Using VASP 6.6.1 and PBEsol, we sought the share of In replaced by Al at which the lattice parameter a of In5Sb2As3 (Cm) comes to 14.68 Å, with a tolerance of 0.05 Å. No setting other than 0, 20, 60, 80 and 100 % can be run.

The first run, at 60 %, gives 14.14 Å. This falls short of the target, but a single run cannot show the direction. At 80 %, the second run yields 13.96 Å. The step went astray. At 20 %, on the other side, the result is 14.46 Å. The last step went the right way but not far enough, so the next run is at 0 %. It gives 14.67 Å. This lies close enough to the target of 14.68 Å, and the search is complete after four runs.